We search for the shear strain between [001] and [110] that brings the mean nearest-neighbour distance of BaLaCo2O6 (P4/mmm) to 2.0816 Å within 0.0005 Å, using PBE in the unnamed code. We can run calculations only at 0, +1.5, +3 and +4.5 %.

At 0 %, the first run yields 2.0909 Å. The search opens at the extreme end of the range, and the result there is too high. That leaves settings on one side only. We run +1.5 % next and obtain 2.0878 Å. The linear estimate from the last two runs puts the target near +4.5 %. We run the closest setting, +4.5 %, and get 2.0817 Å. This is close enough to 2.0816 Å to meet the tolerance, so no further runs follow.

The following table collects all runs from this study in the order they were carried out.

```
strain (%)  mean nearest-neighbour distance (Å)
0                                        2.0909
1.5                                      2.0878
4.5                                      2.0817
```